Which of 14 crystals of space group Amm2 has a formation energy of -0.574 eV/atom, within 0.090 eV/atom? Candidates are calculated one after another with r2SCAN in GPAW.

The candidates are listed with their known mean atomic mass.

| candidate | mean atomic mass (u) |
|---|---|
| Mg2Cd2TeSeS2 | 68 |
| Ga4SbAs2P | 73 |
| Ni2Pd3PtSi3 | 80 |
| Ba2TaBiO6 | 76 |
| Hf2Ni8As3P | 77 |
| KScTi2O6 | 28 |
| Ca2TaBiO6 | 57 |
| IrWO5 | 65 |
| Cs4Au4I3Br9 | 121 |
| Sr2TaBiO6 | 66 |
| TiTaNb2Ru4 | 102 |
| La2Zn6Ge2Sn | 85 |
| In8As5P3 | 87 |
| TaWMo2P4 | 85 |

The choice is guided by a trend seen in earlier results for crystals of space group Amm2: the mean atomic mass and the formation energy mostly rise together.

A formation energy of -3.151 eV/atom is obtained for KScTi2O6, the first candidate.

Since the value is too low, La2Zn6Ge2Sn is calculated next for its higher mean atomic mass of 85 u. The result is -0.468 eV/atom.

Since the value is too high, Ni2Pd3PtSi3 is calculated next for its lower mean atomic mass of 80 u. The result is -0.632 eV/atom.

The search among the crystals ends here, since this one fulfils the condition.